## Screening crystals of space group R-3m by volume per atom

We look for a volume per atom of 23.721 Å³, within 0.700 Å³, among 13 crystals of space group R-3m. One crystal is calculated at a time. The method is r2SCAN+rVV10, and the program is the unnamed code.

The mean atomic masses of all candidates are known in advance. They are shown below.

```
candidate,mean atomic mass (u)
Cd2Sb3As,111
NiCl2,43
SrSiH6,15
As,75
NiBr2,73
CaMgF4,23
CoCl2,43
BePb2P2,97
GeSnH6,25
LaAgS2,78
YCl,62
WS2,83
TiPtF6,45
```

Earlier results for crystals of space group R-3m show a trend. Those with a higher mean atomic mass mostly have a larger volume per atom. This trend guides the choice of candidates.

The search starts with WS2. The result is 17.976 Å³.

This lies below the target. Next is Cd2Sb3As, whose mean atomic mass is higher, at 111 u. Its result is 26.184 Å³.

A linear estimate from the last two results points to a mean atomic mass near 103 u. The closest remaining candidate is BePb2P2 (97 u). Its result is 23.269 Å³.

This crystal meets the target. No further candidates were checked.